At which biaxial strain in the (110) plane does the mean nearest-neighbour distance of NaBr (rock salt) come to 2.9517 Å, within 0.0020 Å? Calculations with PBEsol in Quantum ESPRESSO 7.5 answer this. Runs are available only at the following settings: -1.5, -1, -0.5 and 0 %.

The first calculation is done at 0 % and comes out at 2.9671 Å.

Going to -1 % is the natural next step, because the value is too high and stretching a crystal usually moves its atoms apart. The run at -1 % gives 2.9372 Å.

Drawing a straight line through the last two results puts the target near -0.52 %. The closest setting on offer is -0.5 %, and it gives 2.9521 Å.

This is close enough to 2.9517 Å, so no further runs are needed.